We want to find, among 10 crystals that contain sodium, one with a formation energy of −0.5667 eV/atom, give or take 0.0500 eV/atom. I calculate the formation energy with PBE in the unnamed plane-wave code for one candidate after the other.

We already have the volume per atom of each candidate from earlier calculations. I have listed them here:

```
candidate      structure  volume per atom (Å³)
Na3LiO2             Ibam                 15.24
NaScBi2Sb2            Pm                 28.24
NaScBi2As2          Pmm2                 26.33
NaLiI6O16            P-4                 16.45
Ba2NaLaTi4O12     P4/mmm                 12.44
Na2Au             I4/mcm                 25.77
NaLiSb2Se4        P2_1/m                 25.87
NaTaS3               R3c                 21.65
Na3WMo2O6           C2/m                 10.71
Na3NbSe4           I-43m                 26.48
```

For crystals that contain sodium, earlier results suggest that the volume per atom and the formation energy mostly rise together: a larger volume per atom tends to mean a higher formation energy. I chose the candidates with this in mind.

First came Na3WMo2O6. Its formation energy came out at −1.6002 eV/atom. That is too low, so the next candidate has a larger volume per atom: NaLiI6O16, with 16.45 Å³. It gave −0.5580 eV/atom. That matches the target of −0.5667 eV/atom within the tolerance, so this is the crystal I was looking for. It took two runs to find it.